## Finding the biaxial strain in the (0001) plane that gives Hf9W4S (P6_3/mmc) a chosen volume per atom

The question is which biaxial strain in the (0001) plane brings the volume per atom of Hf9W4S (P6_3/mmc) to 19.67 Å³, within 0.05 Å³. Calculations with PBEsol in VASP answer it. Runs are possible only at -2, -1, 0, +1 and +2 %.

At +2 %, the first result is 19.81 Å³. The value so far is too high. It is known that stretching a crystal usually gives it more volume. This points to 0 %. The run there gave 19.35 Å³. A straight line through the last two runs reaches the target near +1.4 %. The nearest available setting is +1 %. It gives 19.58 Å³. Settings +1 % and +2 % are neighbours. Their results enclose 19.67 Å³. Neither is within the tolerance. The nearest result belongs to +1 %: 19.58 Å³. A linear estimate gives about +1.4 %.